The question here is at which share of Zn replaced by Cd the band gap of Mg4Zn3O7 (C2/m) reaches 1.9 eV, within 0.1 eV. We answer it with r2SCAN calculations in the unnamed code. The available settings are limited to 0, 33.3, 66.7 and 100 %.

Our first try is at 100 %, which gives 1.6 eV.

The value from the first run, made at one end of the range of settings, is too low. The remaining candidates all lie on one side of it. Taking 66.7 % next, we get 1.9 eV. This is close enough to the target, and no further runs are needed.